The target is a lattice parameter a of 3.378 Å ± 0.003 Å for AlGa2In3AsN5 (P3m1). The pressure is varied, and each setting is evaluated with PBEsol in the unnamed code. No settings other than 0, 2, 4 and 8 GPa are accessible in the calculations.

At 2 GPa, the first calculation yielded 3.429 Å. As the result is too high and pressure usually shortens the lattice parameters, the search was moved accordingly. With 4 GPa, 3.411 Å was obtained.

A linear estimate from the last two results places the target near 7.7 GPa. The closest available setting is 8 GPa, which gave 3.379 Å. The target of 3.378 Å is thereby met within the tolerance, and the search was stopped.